Searching among crystals of four elements for a crystal with a chosen density

Which of 12 crystals of four elements has a density of 5.269 g/cm³, to within 0.200 g/cm³? The density is calculated for one candidate after another with PBE in VASP 6.6.1. The table gives the known mean atomic mass of every candidate.

| candidate | structure | mean atomic mass (u) |
|---|---|---|
| CaHgSnSe3 | P-6 | 99 |
| HfNbGe2O6 | P4/mmm | 51 |
| Gd2AlCo2As | P4mm | 89 |
| Ti2Co2SiGe | Pmn2_1 | 52 |
| ZrMoH2O6 | R-3 | 29 |
| Zr2Si3GeN8 | Pm | 32 |
| ScTaSi2O8 | I-4 | 34 |
| Mg2TaAlO6 | Fm-3m | 35 |
| AlGaBP3 | P3m1 | 33 |
| Cs3K3Br2O2 | Fmmm | 71 |
| AlCuPtAs | Pmn2_1 | 90 |
| LaMnSbO | P4/nmm | 83 |

In earlier results for crystals of four elements, mean atomic mass and density mostly rise together: a higher mean atomic mass goes with a higher density. This guides the choice. The first candidate is AlGaBP3, with a density of 3.128 g/cm³. Too low. Next is Ti2Co2SiGe, whose mean atomic mass of 52 u is higher, with a result of 6.466 g/cm³. From the last two results, a straight line points to a mean atomic mass of about 45 u. Closest to that is HfNbGe2O6, with 51 u, which gives 6.379 g/cm³. Since the result is above the target, Mg2TaAlO6 is chosen next for its lower mean atomic mass of 35 u. Its result is 5.265 g/cm³. This crystal is the one that was looked for, and the search ends here.